Which of these 11 crystals of three elements has a band gap of 2.105 eV, within 0.200 eV? I calculated the band gap with HSE06 in VASP 6.6.1, one candidate at a time. Before these calculations, the structures had been relaxed with r2SCAN. This table gives the mean atomic mass of each candidate, known before the search.

| candidate | mean atomic mass (u) |
|---|---|
| CuAgS (Cmcm) | 67.8 |
| RbZnBi (P4/nmm) | 119.9 |
| CaCuAs (P-62m) | 59.5 |
| Zr3HfO8 (Amm2) | 48.3 |
| Tl2SnBr6 (Fm-3m) | 111.9 |
| HgPb2Te3 (Immm) | 166.3 |
| NaBO2 (I-42d) | 16.4 |
| YAl4Ni3 (Im-3m) | 46.6 |
| TiZnCl6 (R-3) | 40.7 |
| Cd2HgS3 (P3m1) | 86.9 |
| GaSnCl5 (Immm) | 52.2 |

The choice follows a trend seen earlier among crystals of three elements, where a higher mean atomic mass mostly goes with a smaller band gap.

1. I started with Cd2HgS3, which gives 1.369 eV.
2. Below the target, so I went to a lower mean atomic mass. CaCuAs (59.5 u) gives 0.252 eV.
3. The result for CaCuAs moved away from the target, against the rule of thumb, so mean atomic mass is not all that counts. I continued the search. To bring the value up I chose NaBO2, with a lower mean atomic mass (16.4 u). It gives 8.198 eV.
4. The linear estimate from the last two points gives a mean atomic mass of about 49.4 u. Of the remaining crystals, Zr3HfO8 comes closest at 48.3 u, with 5.811 eV.
5. That is too high, so next is a crystal with a higher mean atomic mass: GaSnCl5, with 52.2 u. It gives 2.166 eV.

That matches the target of 2.105 eV within the tolerance, so this crystal is the one, found after five runs.